Calculations with vdW-DF2 in VASP are used to find the strain along [0001] under uniaxial stress at which the volume per atom of P (R-3m) matches 29.955 Å³, with a tolerance of 0.040 Å³. Runs were possible at -1.2, 0, +1.2 and +2.4 % only, and the discussion below is confined to these settings.

A first run is made at +1.2 %, yielding 29.868 Å³. At +2.4 %, the calculation gives 30.083 Å³. This setting was selected because the preceding value was too low and because stretching a crystal usually gives it more volume. The search ends without a setting that meets the tolerance. The settings +1.2 % and +2.4 % are adjacent, and their results enclose the target of 29.955 Å³, but both lie outside the permitted deviation. The closest result is that of +1.2 %, namely 29.868 Å³. Interpolating linearly between the two gives an estimate of about +1.7 %.